## Picking a crystal by its Debye temperature: a look at crystals of space group I4/mmm

Out of 9 crystals of space group I4/mmm, which one comes to a Debye temperature of 222 K, within 6 K? We check the candidates one after another with SevenNet-0 in SevenNet.

From previous calculations, the candidates have these values of volume per atom:

```json
[
  {"candidate": "Sr4P2O", "volume per atom (Å³)": 26.8},
  {"candidate": "CaMg2Sn2S5", "volume per atom (Å³)": 22.4},
  {"candidate": "Li3SbO4", "volume per atom (Å³)": 9.6},
  {"candidate": "Cs2Sn2BrCl5", "volume per atom (Å³)": 36.7},
  {"candidate": "NbMo2", "volume per atom (Å³)": 16.7},
  {"candidate": "Cu4Ag5", "volume per atom (Å³)": 15.3},
  {"candidate": "Sr4As2O", "volume per atom (Å³)": 28.0},
  {"candidate": "V3Cu2", "volume per atom (Å³)": 13.0},
  {"candidate": "Sr4Sb2O", "volume per atom (Å³)": 30.9}
]
```

Previous results give us a rule of thumb for crystals of space group I4/mmm. When their volume per atom is larger, their Debye temperature is mostly lower, and this guides the choice. CaMg2Sn2S5 goes first, and its Debye temperature comes out at 266 K. The result is above the target, so we turn to a crystal with a larger volume per atom, namely Sr4P2O (26.8 Å³), which gives 292 K. So Sr4P2O went the wrong way. The rule of thumb does not always hold, and the volume per atom is only part of the picture. Since the value exceeded the target, the next candidate was Sr4Sb2O, with a larger volume per atom of 30.9 Å³. Its result was 195 K. A straight line through the last two results puts the target at a volume per atom of about 29.8 Å³. Of the crystals left, Sr4As2O comes closest, at 28.0 Å³, and it gives 228 K. This crystal fits the target of 222 K, and the search ends here.